Task: find the strain along [001] under uniaxial stress at which the density of Ni3PtSi3Ge (Pm) reaches 8.23 g/cm³, within 0.01 g/cm³. Each run calculates the density with SevenNet-l3i5 in SevenNet. Runs are possible only at -3, -1.5, 0, +1.5 and +3 %.

Run 1 at -3 %: 8.32 g/cm³. It is known that stretching a crystal usually lowers its density. As the value so far is too high, 0 % is chosen next and yields 8.26 g/cm³. A straight line through the last two runs reaches the target at about +1.5 %. The nearest available setting, +1.5 %, gives 8.22 g/cm³. That is close enough to 8.23 g/cm³, and no further runs are made.